This section follows a search for the pressure that brings the lattice parameter c of Sr2ZrTiO6 (P4/mmm) to 7.965 Å, with a tolerance of 0.004 Å, based on PBEsol runs in the unnamed code. Runs are available at 0, 2, 4 and 6 GPa and at no other settings, which means the setting in question can only be one of these.

A first calculation at 4 GPa yields 7.936 Å. It is known that pressure usually shortens the lattice parameters. With the current value too low, this pointed the search toward 0 GPa, and the run there gave 7.994 Å.

A straight line through the last two runs reaches the target at about 2.0 GPa, so the nearest available setting, 2 GPa, is taken next and gives 7.964 Å. This satisfies the tolerance, and the search is complete.